**Finding the biaxial strain in the (001) plane that gives Co2NiPtGe8 (C2/m) a set volume per atom**

UPET calculations with PET-OMat-S guide the search. The target is a volume per atom of 16.239 Å³ for Co2NiPtGe8 (C2/m), within 0.010 Å³. We vary the biaxial strain in the (001) plane. Our data set gives results at -0.8, 0, +0.8 and +1.6 % only.

The first run, at 0 %, gives 16.055 Å³. Our current result is too low. Because stretching a crystal usually gives it more volume, we choose +1.6 % next. That run gives 16.241 Å³. This is close enough. We end the search here. An interpolation gives about +1.583 % for exactly 16.239 Å³.